**Crystals of three elements screened for a wanted minimum direct gap**

Among 17 crystals of three elements, we looked for a minimum direct gap of 3.65 eV, within 0.20 eV. The minimum direct gap was computed with HSE06 in VASP for one candidate at a time.

For each candidate, the mean nearest-neighbour distance is known from earlier calculations, as shown in the following table.

| candidate | mean nearest-neighbour distance (Å) |
|---|---|
| Sr3MgO4 (Pm-3m) | 2.50 |
| GaCuS2 (I-42d) | 2.30 |
| Ga3InP4 (P-43m) | 2.40 |
| SrSiO3 (cubic perovskite) | 1.98 |
| GaAgTe2 (I-42d) | 2.68 |
| HfGeO3 (cubic perovskite) | 2.20 |
| RbCdF3 (cubic perovskite) | 2.41 |
| Li2SiTe3 (Imm2) | 2.57 |
| SnPbO3 (I4/mcm) | 2.17 |
| Pt8SeS7 (P1) | 2.32 |
| MgZnTe2 (Pmc2_1) | 2.70 |
| NaBeBi (P6_3/mmc) | 2.77 |
| Al2InAs3 (I-4m2) | 2.49 |
| CdSiO3 (R-3) | 1.87 |
| NbTlF8 (Amm2) | 1.99 |
| MgBe2N2 (P-3m1) | 1.85 |
| CsNa2P (Heusler) | 3.28 |

For crystals of three elements, earlier results show that the minimum direct gap is mostly smaller where the mean nearest-neighbour distance is larger. The search made use of this.

MgZnTe2 was calculated first. It gives 2.52 eV. The value is too low. The next candidate, Al2InAs3, has a smaller mean nearest-neighbour distance of 2.49 Å and gives 1.88 eV. With Al2InAs3, the value moved away from the target. The mean nearest-neighbour distance is therefore not all that matters, and we continued the search. To raise the result, we chose SnPbO3, whose mean nearest-neighbour distance is smaller (2.17 Å). This gives 3.67 eV. The target is met by SnPbO3, at 3.67 eV.